I looked for a longitudinal speed of sound of 5.97 km/s, within 0.09 km/s, among 14 crystals that contain niobium. Each candidate was calculated in turn, using r2SCAN in the unnamed code. Here are the candidates with their known mean atomic masses:

```
candidate,mean atomic mass (u)
Nb2VNi (Ama2),73.9
TaNbC2 (P4/nmm),74.5
NbSi2 (P6_422),49.7
NbW3 (P4/mmm),161.1
MgNb2O6 (C2/m),34.0
Nb3W5 (R32),149.7
NbAl5Ir2 (I4/mmm),76.5
Hf2Nb4C3 (C2/m),85.0
HfNbC2 (P4/mmm),73.9
Ta2NbN3 (P-6),82.8
TaNbN (P3m1),96.0
NbPbO3 (cubic perovskite),69.6
Hf2Nb2C3 (I4/mmm),82.7
NbZn2 (cubic Laves),74.6
```

I chose by mean atomic mass. In earlier results for crystals that contain niobium, crystals with a higher mean atomic mass mostly have a lower longitudinal speed of sound.

Hf2Nb2C3 came first, with a result of 6.28 km/s. Too high. Next was TaNbN, with a higher mean atomic mass of 96.0 u. The result was 5.99 km/s. That matches 5.97 km/s within the tolerance. This is the one. It took two runs.